Following the formation energy of Ag2As2Te3S3 (Cm) as the share of Te replaced by Se changes, up to the target value

For Ag2As2Te3S3 (Cm), where does the formation energy hit 0.0258 eV/atom, to within 0.0020 eV/atom, as we vary the share of Te replaced by Se? We find out with PBE in CP2K. What we have to work with is a fixed set of settings, namely 0, 33.3, 66.7 and 100 %.

Our opening run at 100 % yields -0.0150 eV/atom. An extreme setting was tried first, and its value is too low. The search therefore moves to the remaining side, starting with 66.7 %, which yields -0.0003 eV/atom. The linear estimate from the last two runs is about 8 %. We take 0 %, as close as we can get, which gives 0.0271 eV/atom. So we have hit the target of 0.0258 eV/atom within the tolerance, and it took three runs in total.